Goal of this workflow: among 8 films with (100) faces, find one whose minimum direct gap is within 0.1 eV of 0.4 eV. The candidates are calculated one at a time in GPAW at the PBEsol level.

Earlier calculations give the mean nearest-neighbour distance of all candidates, collected in the following table.

| candidate | crystal structure | film | mean nearest-neighbour distance (Å) |
|---|---|---|---|
| AlGa2Bi3(100) | I-4m2 | 4.5 Å | 2.7087 |
| In3SbAs2(100) | I-4m2 | 8.8 Å | 2.6547 |
| Sc2GeS4(100) | I-4m2 | 5.2 Å | 2.4268 |
| MgHg2SeS2(100) | I-4m2 | 4.2 Å | 2.4497 |
| CdPbSe2(100) | Pmn2_1 | 6.1 Å | 2.6379 |
| BaSeS3(100) | P2_1/m | 10.9 Å | 2.3946 |
| BPS4(100) | I-4 | 13.2 Å | 1.9397 |
| Pb5TeSe4(100) | C2/m | 18.9 Å | 2.9398 |

Earlier results for films with (100) faces show that those with a larger mean nearest-neighbour distance mostly have a smaller minimum direct gap. This guides which candidate to try next. Our first calculation is for Sc2GeS4(100), with a result of 1.7 eV. That is too high, so we move to a crystal with a larger mean nearest-neighbour distance: Pb5TeSe4(100), at 2.9398 Å. It gives 0.4 eV. The result lies within the tolerance, which makes this crystal the answer.